The question now is at which biaxial strain in its plane the mean nearest-neighbour distance of C (single layer) reaches 1.4087 Å, to within 0.0020 Å. I answer it with r2SCAN calculations in VASP 6.6.1. The runs I have available cover -1.6, -0.8, 0, +0.8 and +1.6 % and nothing in between.

To start, I take 0 % and get 1.4190 Å. The current result is too high. I use the fact that stretching a crystal usually moves its atoms apart, so −0.8 % is the natural next step. It gives 1.4077 Å. This is near enough to 1.4087 Å, and the search is finished. Interpolating between the runs, I would expect exactly 1.4087 Å at about −0.729 %.